**Which of the crystals of space group R-3m has the wanted volume per atom?**

We look for a crystal with a volume per atom of 32.6 Å³, within 0.6 Å³. There are 12 crystals of space group R-3m to choose from. Each candidate is calculated on its own, with MACE-MPA-0 in MACE.

For every candidate, the mean atomic mass is known in advance. Here it is.

```
candidate,mean atomic mass (u)
Mn3Cr3O8,32.1
MgPtO2,62.8
AlAg,67.4
PtTe,161.3
ZrWN2,75.8
ZrMoN2,53.8
CaNiO2,32.7
Sb,121.8
Zr3NbO8,41.2
InAuO2,85.9
HoScSb2,113.4
Na2CdSe2O6,37.5
```

For crystals of space group R-3m, earlier results show that a higher mean atomic mass mostly goes with a larger volume per atom. We use this to pick the next candidate.

The first candidate is Na2CdSe2O6. The calculation gives 15.5 Å³.

This falls short. We try Sb, with a higher mean atomic mass of 121.8 u. It gives 32.4 Å³.

This matches the target of 32.6 Å³. The search ends here.